Search over the biaxial strain in its plane for a target mean nearest-neighbour distance of BiSb3S6 (single layer)

The biaxial strain in its plane at which the mean nearest-neighbour distance of BiSb3S6 (single layer) reaches 2.6487 Å, within 0.0005 Å, is sought by calculations with LDA in VASP 6.6.1. No settings other than -0.8, 0, +0.8 and +1.6 % were considered in the runs.

At 0 %, the first run yields 2.6523 Å.

This is too high, and the direction of the required change is not known from one run, so a second run is made at +0.8 %. It gives 2.6487 Å.

This is within the tolerance, and the search is ended.